At which pressure does the volume per atom of BaSrHf2O6 (Imm2) reach 13.57 Å³, within 0.07 Å³? I answered this with PBEsol calculations in Quantum ESPRESSO. I have 0, 5, 10 and 20 GPa to choose from when setting up runs, and nothing in between.

At 0 GPa the result is 13.98 Å³.
The result so far is too high. Since pressure lowers the volume per atom, I moved to 5 GPa, which gives 13.58 Å³.
This meets the target of 13.57 Å³ within the tolerance, and I stopped after two runs.